Searching films with (110) faces for a given ionisation energy

Among 12 films with (110) faces, I searched for an ionisation energy of 3.73 eV within 0.10 eV, running LDA in VASP for one candidate at a time. The input structures are PBEsol-relaxed.

Earlier calculations give the following band gaps for the candidates:

| candidate | crystal structure | film | band gap (eV) |
|---|---|---|---|
| GeSn(110) | zinc blende | 6.5 Å, H-capped | 0.822 |
| YSc3InN5(110) | I4mm | 4.6 Å | 0.787 |
| LiAsSe2(110) | C2/m | 16.2 Å | 0.250 |
| SnC(110) | zinc blende | 8.9 Å, H-capped | 1.744 |
| CuCl(110) | zinc blende | 5.6 Å | 1.454 |
| CdCN2(110) | I-42d | 6.9 Å | 2.470 |
| MgO(110) | rock salt | 11.9 Å | 2.117 |
| ScN(110) | – | 10 Å, Sc at the surface | 0.290 |
| CaH2(110) | fluorite | 5.7 Å | 1.118 |
| GeSnO4(110) | I4_1md | 6.9 Å | 1.797 |
| Si3SeO5(110) | – | 11 Å, Se at the surface | 2.378 |
| SrSe(110) | rock salt | 11.0 Å | 1.516 |

Earlier results for films with (110) faces show that those with a larger band gap mostly have a higher ionisation energy. That guides the choice here. The calculated ionisation energy of SnC(110), the first candidate, is 4.67 eV. The result is too high. CuCl(110), whose band gap is 1.454 eV and so smaller, gives 5.59 eV. Contrary to the rule of thumb, CuCl(110) lands further from the target, so more than band gap matters. Since the value is too high, a smaller band gap is needed. ScN(110), with 0.290 eV, gives 3.67 eV. This crystal meets the target within the tolerance. Total: three runs.